**Finding the volume per atom that gives SiO2 (fluorite) a chosen pressure**

We ask at which volume per atom the pressure of SiO2 (fluorite) reaches 19.8 GPa, within 3.0 GPa, and answer with PBE calculations in VASP 6.6.1. Runs are available at 7.054, 7.537, 8.007, 8.01 and 8.499 Å³ and at no other setting, so the answer must be one of these.

The first run, at 8.01 Å³, gives 0.4 GPa. The last value is too low, and a smaller volume means a higher pressure. So we step to 8.007 Å³, where the calculation returns 0.5 GPa. A linear estimate from the last two runs points to about 7.428 Å³. We run at 7.537 Å³, the closest setting we have, and get 18.6 GPa. That value lies close enough to the target, 19.8 GPa, and we stop after three runs.

For reference, the table sets out all the runs so far, from first to last.

| volume per atom (Å³) | pressure (GPa) |
|---|---|
| 8.01 | 0.4 |
| 8.007 | 0.5 |
| 7.537 | 18.6 |